The pressure is sought at which GaSbTeS2 (Imm2) has a density of 4.324 g/cm³, with a tolerance of 0.030 g/cm³. Calculations with r2SCAN in VASP decide the question. The set of permitted settings is restricted to 0, 1, 2, 3 and 4 GPa.

A first calculation at 0 GPa returns 4.103 g/cm³.

The current result is too low, and pressure raises the density. The search therefore moves to 1 GPa. Result: 4.311 g/cm³.

With this result the target of 4.324 g/cm³ is reached within the tolerance, and the search stops.